This search looks for the share of Cs replaced by K that brings the longitudinal speed of sound of CsF (rock salt) to 3.07 km/s, within 0.06 km/s, using PET-OMAD-S in UPET. The settings open to us are limited to 0, 25, 75 and 100 %.

First run at 100 % gives 4.63 km/s. First run at an end of the range: too high. Remaining settings all lie on one side, and 75 % is next, with 3.84 km/s.

The last change moved toward the target without reaching it, so 25 % is next and gives 3.06 km/s. This is within the tolerance, so the search ends.